## A crystal with a target bulk modulus from a set of crystals that contain aluminium

We screen 13 crystals that contain aluminium for a bulk modulus of 133.61 GPa, within 3.00 GPa, calculating one candidate after another with EAM in LAMMPS 22 Jul 2025.

Earlier calculations provide the mean nearest-neighbour distances below for the candidates.

| candidate | mean nearest-neighbour distance (Å) |
|---|---|
| AlCu2Mo (F-43m) | 2.6443 |
| AlCuPt (half-Heusler) | 2.4628 |
| Ti2Al3 (R-3m) | 2.8873 |
| AlCuAg2 (C2/c) | 2.7560 |
| Al2CoNi (I4/mmm) | 2.4574 |
| Al5Cu (Pmmn) | 2.6853 |
| TiAlAg6 (Pmm2) | 2.8752 |
| AlCuAu2 (I-4m2) | 2.8054 |
| Zr3Al3NiCu2 (P-62m) | 2.5962 |
| Al9CuAg2 (P4/mmm) | 2.8191 |
| AlCo (CsCl type) | 2.4221 |
| Ti4Al7Pt (Pmmm) | 2.8209 |
| Al7Ni (C2/m) | 2.6747 |

For crystals that contain aluminium, earlier results show that a larger mean nearest-neighbour distance mostly goes with a lower bulk modulus, and the choice of candidates follows this.

The search begins with Al2CoNi, at 156.62 GPa. This is too high, so a crystal with a larger mean nearest-neighbour distance is next: Zr3Al3NiCu2, at 2.5962 Å. It gives 119.45 GPa. This is too low, so a crystal with a smaller mean nearest-neighbour distance is next: AlCuPt, at 2.4628 Å. It gives 135.41 GPa. This crystal satisfies the target within tolerance and is the one sought.